Which of 12 crystals of space group P4/mmm has a longitudinal speed of sound of 6.8 km/s, within 0.1 km/s? To answer this, we calculated the longitudinal speed of sound of the candidates one at a time, with MACE-MPA-0 in MACE. Earlier calculations have already given the volume per atom for every candidate, and these values are collected in the following table.

| candidate | volume per atom (Å³) |
|---|---|
| Al4CoPtRh2 | 13.336 |
| La2AlRuO6 | 11.894 |
| Al2Pd9Ge | 15.132 |
| KVO2 | 13.083 |
| KYNb2O6 | 13.242 |
| TiCo2Ni | 11.759 |
| Mg2ZnCuO4 | 9.775 |
| MnFeNi5Pt | 12.008 |
| KNaH2 | 18.702 |
| TaCo2Rh | 13.135 |
| Fe2Mo2N | 11.995 |
| Nb3SnPb2O9 | 13.944 |

Earlier results for crystals of space group P4/mmm show that those with a larger volume per atom mostly have a lower longitudinal speed of sound, and this was used to guide the choice of candidates.

We began with Nb3SnPb2O9 and obtained a longitudinal speed of sound of 5.7 km/s.

As that fell short of the target, TiCo2Ni followed, a crystal with a smaller volume per atom (11.759 Å³), and it gave 6.8 km/s.

That matches the target of 6.8 km/s, and the search was complete.